# Which pressure gives SrTiO3 (P4mm) the wanted density

We search for the pressure that brings the density of SrTiO3 (P4mm) to 5.136 g/cm³, allowing 0.010 g/cm³, using MACE-MPA-0 in MACE. Runs are possible only at 0, 1.5, 3 and 6 GPa, so the answer is limited to these settings.

We start at 0 GPa and obtain 4.936 g/cm³. The value so far is too low. Since pressure raises the density, the next run moves to 3 GPa. It gives 5.040 g/cm³. Drawing a straight line through the last two points gives about 5.8 GPa. The nearest setting we can use, 6 GPa, yields 5.131 g/cm³. This is within the tolerance, so the search stops here.

The table below lists all runs described above, in the order in which they were made.

```
pressure (GPa)  density (g/cm³)
0                         4.936
3                         5.040
6                         5.131
```